Screening single layers for a target ionisation energy

We go through 9 single layers one at a time, computing the ionisation energy with PBEsol in Quantum ESPRESSO 7.5, until one lands within 0.05 eV of 5.88 eV. For each candidate, the band gap is already known from earlier calculations. The table collects these values.

```
candidate,band gap (eV)
Bi3SbTe6,0.84
WMo2S6,1.75
TiCdBrCl5,1.82
LiBiBr4,2.45
CdPbBr4,2.96
W2MoO6,1.22
Al4Te2SeS,1.68
ZnI2,1.96
BiSb3Se2S4,0.68
```

Within single layers, earlier results show that a larger band gap mostly means a higher ionisation energy. The search relies on this rule for these crystals only. The calculation for ZnI2, our first pick, gives 6.01 eV. The result lies above the target. Next is TiCdBrCl5, whose band gap is smaller (1.82 eV), and it yields 7.49 eV. The result for TiCdBrCl5 moves away from the target, against the rule of thumb. So the band gap is not all that counts, and we continue. Since the value is too high, we try BiSb3Se2S4, which has a smaller band gap (0.68 eV). Result: 5.88 eV. This crystal fits 5.88 eV, so the search closes after three runs.